# Finding the biaxial strain in the (001) plane at which MnFeNi3Pd3 (Amm2) reaches a given volume per atom

We wish to determine the biaxial strain in the (001) plane for which MnFeNi3Pd3 (Amm2) has a volume per atom of 12.814 Å³, allowing a tolerance of 0.020 Å³. Each trial is a calculation with PBEsol, carried out in Quantum ESPRESSO 7.5. Calculations are available only at the following settings: -1.5, 0, +1.5 and +3 %.

We begin at 0 %, which yields 12.532 Å³. As the value found so far is too low and stretching a crystal usually gives it more volume, the search continues with +3 %. The result at this setting is 12.814 Å³. This value is close enough to 12.814 Å³, and the search is complete after two runs.